Using VASP and r2SCAN, the effective electron mass is calculated for candidates from a set of 11 single layers, one at a time, until a value within 0.02 mₑ of 0.11 mₑ is found. Atomic positions and cell parameters were taken from a preceding PBE+D3(BJ) relaxation. The minimum direct gap of each candidate, known from earlier calculations, is listed below.

\begin{tabular}{lr}
\hline
candidate & minimum direct gap (eV) \\
\hline
ZrSe2 & 1.40 \\
TeO2 & 2.95 \\
SnSeS & 1.69 \\
Bi2Sb4Te6Se3 & 1.21 \\
Zr2Hf2Se3S5 & 1.01 \\
HfIN & 2.55 \\
ZrNCl & 2.47 \\
HfS2 & 2.42 \\
WS2 & 2.05 \\
Sb2Te3 & 1.04 \\
Mo2SeS3 & 1.81 \\
\hline
\end{tabular}

Among single layers, a larger minimum direct gap has mostly gone with a larger effective electron mass in earlier results. The next candidate is chosen on this basis.

Run 1, HfS2: 0.43 mₑ. To lower the result, Bi2Sb4Te6Se3 is chosen, whose minimum direct gap is smaller (1.21 eV). Its value is 0.12 mₑ. This crystal meets the criterion, which concludes the search.